Finding a crystal with a wanted surface energy among films that contain cadmium

Among 11 films that contain cadmium, one with a surface energy of 0.35 J/m², within 0.01 J/m², is sought. Candidates are calculated one at a time with PET-MAD-S 1.6+D3(BJ) in UPET 0.3.1.

The table lists the mean nearest-neighbour distance for each candidate, taken from earlier calculations.

| candidate | crystal structure | film | mean nearest-neighbour distance (Å) |
|---|---|---|---|
| Zn3Cd2S5(11-20) | R3m | 3.9 Å | 2.29 |
| CdSiN2(11-20) | R3m | 4.7 Å | 1.80 |
| Zn4CdSe4S(100) | Imm2 | 4.0 Å | 2.35 |
| ZnCd2SeS2(11-20) | P3m1 | 4.1 Å | 2.37 |
| CdHgS2(100) | Pmn2_1 | 6.3 Å | 2.47 |
| CdSnAs2(110) | I-42d | 4.3 Å | 2.55 |
| ZnCdTe2(100) | Pmn2_1 | 6.8 Å | 2.64 |
| Cd2SeS(11-20) | P3m1 | 6.4 Å | 2.51 |
| ZnCd2Te3(100) | I-4m2 | 4.6 Å | 2.67 |
| CdS(110) | zinc blende | 12.6 Å | 2.49 |
| Zn2CdS3(100) | I-4m2 | 5.9 Å | 2.32 |

Earlier results for films that contain cadmium link mean nearest-neighbour distance and surface energy: where the mean nearest-neighbour distance is larger, the surface energy is mostly lower. This rule guides the search.

The first candidate is CdS(110), and its surface energy comes out as 0.58 J/m². That lies above the target. Choosing a larger mean nearest-neighbour distance leads to ZnCd2Te3(100), at 2.67 Å, which gives 0.35 J/m². It is therefore the crystal that was sought, and no further candidates need checking.